The goal is the share of Si replaced by As that brings the lattice parameter b of Si7Ge3 (Imm2) to 19.777 Å, with a tolerance of 0.009 Å. The runs use PET-OMat-S in UPET. Our setup supports runs at 0, 2.86, 7.14 and 14.29 % only.

We start at 2.86 % and obtain 19.623 Å. To find the direction after a result below the target, we run at 0 % and obtain 19.600 Å. The result moves away from the target, so we reverse the direction and run at 7.14 %, obtaining 19.666 Å. The result moves toward the target but falls short, so we continue to 14.29 % and obtain 19.780 Å. The result matches the target of 19.777 Å within the tolerance, and the search stops after four runs.